## Search over biaxial strain in the (11-20) plane for a target volume per atom in InTlB2O6 (R-3)

Calculations with PET-OMAD-S in UPET 0.3.1 determine at which biaxial strain in the (11-20) plane the volume per atom of InTlB2O6 (R-3) comes to 10.877 Å³ within 0.020 Å³. The available settings are limited to -3, -2, -1 and 0 %.

The first run, at 0 %, gives 11.001 Å³. The current value is too high. Since stretching a crystal usually gives it more volume, the next run uses -1 % and gives 10.880 Å³. The result meets the target of 10.877 Å³ within the tolerance, so the search stops after two runs.